We want to find the strain along [0001] under uniaxial stress at which Ti2GeC (P6_3/mmc) has a volume per atom of 12.877 Å³, within 0.007 Å³. The runs are done with PBEsol, using VASP. It is worth stating the constraint explicitly: the only settings available for runs are -2.25, -1.5, -0.75 and 0 %.

Starting at 0 %, we find 13.011 Å³. The value so far is too high. Since stretching a crystal usually gives it more volume, the next setting should lie on the side this indicates, and so we take −0.75 %, which gives 12.966 Å³.

From a linear estimate based on the last two runs, the target should lie near −2.23 %. The run at −2.25 %, as close as the settings allow, gives 12.876 Å³. This is within the tolerance, and the search is complete after three runs.

For reference, all of these runs are collected here in the order they were carried out.

| strain (%) | volume per atom (Å³) |
|---|---|
| 0 | 13.011 |
| −0.75 | 12.966 |
| −2.25 | 12.876 |